The task is to find, among 13 crystals that contain lanthanum, one whose density of states near the Fermi level is 0.428 states/eV per atom, within 0.040 states/eV per atom. Candidates are calculated one after another with LDA in VASP. All structures used here come from a prior relaxation with PBEsol.

The mean atomic mass of each candidate is already known and listed below:

| candidate | mean atomic mass (u) |
|---|---|
| LaGa2 (P6/mmm) | 92.79 |
| LaCeMg2 (Heusler) | 81.91 |
| LaMnAs (P4/nmm) | 89.59 |
| LaNi2SiGe (I4mm) | 71.40 |
| LaMnGa2 (P4/mmm) | 83.32 |
| RbLaSi4 (Pmmm) | 56.12 |
| LaCrGe3 (P6_3/mmc) | 81.76 |
| La2AlRuO6 (P4/mmm) | 50.19 |
| LaFePO (P4/nmm) | 60.43 |
| La2MgGe2 (P4/mbm) | 89.48 |
| LaSi2 (I4_1/amd) | 65.03 |
| La2Bi (I4/mmm) | 162.27 |
| LaRu2P2 (I4/mmm) | 80.60 |

The choice is guided by earlier results for crystals that contain lanthanum, where a higher mean atomic mass mostly went along with a higher density of states near the Fermi level.

The first candidate is LaMnGa2, with a density of states near the Fermi level of 0.997 states/eV per atom. The last value is too high. A lower mean atomic mass points to LaSi2, at 65.03 u, which gives 0.515 states/eV per atom. Following a straight line through the last two points, we look for a mean atomic mass near 61.73 u. That leads to LaFePO (60.43 u), with a result of 0.419 states/eV per atom. The value is within the tolerance, so the search ends with this crystal after three runs.